Which of 13 crystals that contain aluminium has a transverse speed of sound of 2.885 km/s, within 0.070 km/s? The transverse speed of sound is calculated with PET-OMAD-S in UPET for one candidate at a time.

Previously calculated mean nearest-neighbour distances of the candidates are as follows.

```
candidate      structure  mean nearest-neighbour distance (Å)
Al6Cu2Ir            P2/m                                 2.49
LiAlAu2          Heusler                                 2.69
BaMgAl3            I-4m2                                 2.87
ScZnAlPd           F-43m                                 2.73
Al2InSbAs2          P3m1                                 2.54
Al4AsP3              R3m                                 2.38
Al5Ru               Pmmm                                 2.60
Al6GaBAs8          P-42m                                 2.35
Al2GaIn3Sb6           C2                                 2.71
Y2Sc4AlGaN8         Cmmm                                 2.15
Al4Ga3InAs2P6         Cm                                 2.38
AlGa3In8P12           P1                                 2.44
Al2In3Sb3P2         Imm2                                 2.60
```

The choice relies on earlier results for crystals that contain aluminium: where the mean nearest-neighbour distance is larger, the transverse speed of sound is mostly lower.

First candidate: Al2GaIn3Sb6. Its transverse speed of sound is 2.116 km/s. The value is too low. Al2InSbAs2, with a smaller mean nearest-neighbour distance of 2.54 Å, comes next and gives 2.346 km/s. Below target. Al4AsP3, whose mean nearest-neighbour distance is smaller at 2.38 Å, gives 3.886 km/s. From a straight line through the last two points, the target corresponds to a mean nearest-neighbour distance of about 2.48 Å. Al6Cu2Ir, at 2.49 Å, comes nearest among those left and yields 3.128 km/s. The search ended without a match. The results so far and the search rule place the wanted mean nearest-neighbour distance between 2.49 Å and 2.54 Å. No untried candidate falls in that range. The closest result was for Al6Cu2Ir, at 3.128 km/s.